### Pressure as a control on the mean nearest-neighbour distance of Ti (fcc)

At which pressure does the mean nearest-neighbour distance of Ti (fcc) reach 2.810 Å, within 0.004 Å? We answer this with PBEsol calculations in the unnamed plane-wave code. The calculations can be set up for the following settings and no others: 0, 4, 8 and 12 GPa.

We start at 0 GPa and obtain 2.868 Å. So far the result is too high. We know that pressure usually brings the atoms closer together. This points to 4 GPa as the next setting, which gives 2.837 Å.

Fitting a straight line to the last two results puts the target near 7.5 GPa. The run at 8 GPa, the nearest setting, gives 2.809 Å. This falls within the tolerance. The search is complete after three runs.